Using MEAM in LAMMPS, we compute the bulk modulus of 9 crystals of space group P4mm that contain nickel one by one until a candidate reaches 189.65 GPa within 0.50 GPa.

We list the mean nearest-neighbour distance of all candidates, taken from earlier calculations, in the table below.

| candidate | mean nearest-neighbour distance (Å) |
|---|---|
| Fe4CoNi3 | 2.4851 |
| MnCo2Ni | 2.5003 |
| MnFeCo3Ni3 | 2.4942 |
| FeCoNi2 | 2.4691 |
| Mn3Co3Ni4 | 2.5057 |
| MnFeNi2 | 2.5036 |
| Fe3Co3Ni4 | 2.4806 |
| NiPd | 2.5880 |
| CrFeNi2 | 2.4994 |

The choice of candidates follows a trend seen in earlier results for crystals of space group P4mm that contain nickel. In these, a larger mean nearest-neighbour distance usually comes with a lower bulk modulus. The search begins with MnFeNi2, which yields 166.07 GPa. Since the result is too low, the next candidate has a smaller mean nearest-neighbour distance. FeCoNi2 (2.4691 Å) gives 191.81 GPa. A linear estimate from the last two results places the target near a mean nearest-neighbour distance of 2.4720 Å. The nearest remaining candidate, Fe3Co3Ni4 with 2.4806 Å, yields 189.85 GPa. The value matches the target of 189.65 GPa within the tolerance, so this crystal ends the search after three runs.